### Crystals of space group Fddd: screening by formation energy

Calculations with PBE+U in VASP are used to identify, among 11 crystals of space group Fddd, a crystal with a formation energy of -0.51 eV/atom, within 0.09 eV/atom. Candidates are taken one at a time. The candidates and their known mean atomic mass are listed below.

| candidate | mean atomic mass (u) |
|---|---|
| EuRu2C2 | 76 |
| Na3TaMn2O6 | 38 |
| Ti2MnAgF10 | 32 |
| Mn2SeO4 | 36 |
| CaCr2P2O10 | 24 |
| Gd2TlSi3 | 101 |
| CdNi2S2O10 | 30 |
| Fe2HgP2O8 | 39 |
| SrCr2P2O10 | 28 |
| BaCr2P2O10 | 31 |
| Eu2AgGe3 | 105 |

Earlier results for crystals of space group Fddd show that a higher mean atomic mass mostly goes with a higher formation energy. This tendency guided the choice of candidates.

The first candidate is Ti2MnAgF10, with a calculated formation energy of -3.23 eV/atom. The value falls short of the target. The next candidate therefore has a higher mean atomic mass: Eu2AgGe3, at 105 u, which gives -0.53 eV/atom. As the result lies within the tolerance, the search ended with this crystal.